Here's the question: at which biaxial strain in the (001) plane does the volume per atom of Cu2ZnSnS4 (I-4) reach 20.18 Å³, to within 0.03 Å³? We answer it with r2SCAN calculations in VASP. Here the choice is fixed in advance: a run is possible at 0, +1, +2 and +3 % and at no other setting.

The first run, at 0 %, gives 19.81 Å³. So far the result is too low. We know that stretching a crystal usually gives it more volume. That points us to +1 %, which comes out at 19.96 Å³. Drawing a straight line through these two points, the target falls at roughly +2.5 %. We go to +2 %, the closest setting we can use, and get 20.10 Å³. If the change were linear, the target would be at about +2.6 %. Nearest to that is +3 %, and the run there gives 20.23 Å³. Neither +2 % nor +3 % gets within the tolerance, even though 20.18 Å³ lies between their results and they are neighbouring settings. So no setting fits. +3 % is the nearer one at 20.23 Å³, and a straight-line estimate gives about +2.6 %.

To keep track, the table below lists every run in the order we made them.

```
strain (%),volume per atom (Å³)
0,19.81
1,19.96
2,20.10
3,20.23
```